PET-OMat-S calculations in UPET are used to find the biaxial strain in the (110) plane at which GePb (zinc blende) has a density of 6.849 g/cm³, to within 0.010 g/cm³. Calculations can be done at 0, +0.75, +1.5 and +2.25 % only.

Starting at 0 %, the result is 6.935 g/cm³. Current value: too high. It is known that stretching a crystal usually lowers its density. This points to +0.75 % as the next setting, and it gives 6.850 g/cm³. That is near enough to 6.849 g/cm³, so the search ends after two runs.